**Which of the crystals that contain lead has the required effective electron mass?**

The task is to find, among 17 crystals that contain lead, a crystal whose effective electron mass is 0.69 mₑ within 0.02 mₑ. Each candidate is calculated in turn with SCAN, using VASP. The crystal structures had been relaxed beforehand with PBEsol.

Earlier calculations have provided the band gap for every candidate. These are collected in the following table.

| candidate | structure | band gap (eV) |
|---|---|---|
| Sr2ZrPbO6 | P4mm | 1.240 |
| CaAlPbBiO6 | F-43m | 0.782 |
| Ba2GePbF12 | C2/m | 3.873 |
| Sr2ZrPbO6 | Pmm2 | 1.296 |
| Mg2Pb3SeS4 | R3m | 0.515 |
| CaHf2PbO6 | P4/mmm | 3.351 |
| VPb2BiO6 | Amm2 | 1.424 |
| TiSnPb2O6 | P4mm | 2.057 |
| GePbTeSe | R3m | 0.557 |
| HfTiSnPbO6 | F-43m | 2.451 |
| ZrHf2Pb3O9 | Amm2 | 2.975 |
| TiSn2Pb3O9 | Pm | 2.309 |
| Ti2SnPb3O9 | Pmm2 | 2.485 |
| LuNbPb2O6 | Fm-3m | 2.711 |
| Si2PbN4 | Cc | 1.158 |
| BaSn3Pb2O9 | P4/mmm | 1.928 |
| HfSnPb2O6 | R3m | 3.367 |

Earlier results for crystals that contain lead show that those with a larger band gap mostly have a larger effective electron mass. We use this to guide the choice.

Starting with LuNbPb2O6, the calculation gives 0.29 mₑ.

The result is below the target. The next candidate should have a larger band gap, and Ba2GePbF12, at 3.873 eV, gives 1.35 mₑ.

Drawing a straight line through the two most recent results, we expect the target near a band gap of 3.149 eV. The closest remaining candidate is ZrHf2Pb3O9, at 2.975 eV, which yields 0.34 mₑ.

From a linear estimate, a band gap of about 3.286 eV should hit the target. Of the remaining crystals, CaHf2PbO6 is closest at 3.351 eV, and its result is 0.70 mₑ.

That matches the target of 0.69 mₑ, so this crystal is the one sought.